Finding the shear strain between [11-20] and [0001] that gives Mo2TeSe2S (P3m1) a target minimum optical phonon frequency

For Mo2TeSe2S (P3m1), the minimum optical phonon frequency should come to 27.10 cm⁻¹, within 0.50 cm⁻¹. Calculations with PBE+D3(BJ) in GPAW 26.7.0 determine the shear strain between [11-20] and [0001] needed. Calculations are available only at the following settings: 0, +2.25, +4.5 and +6.75 %.

The search begins at 0 %, with a result of 32.28 cm⁻¹. Starting at an extreme setting gave a value above the target. The remaining candidates therefore all lie on one side, and +2.25 % is tried next. The result is 30.51 cm⁻¹. The linear estimate from the last two runs is about +6.6 %. We take +6.75 %, the nearest setting available, and obtain 22.35 cm⁻¹. From the last two runs, a linear estimate gives about +4.1 %. The closest available setting, +4.5 %, yields 26.79 cm⁻¹. Here the result meets the tolerance, and the search ends.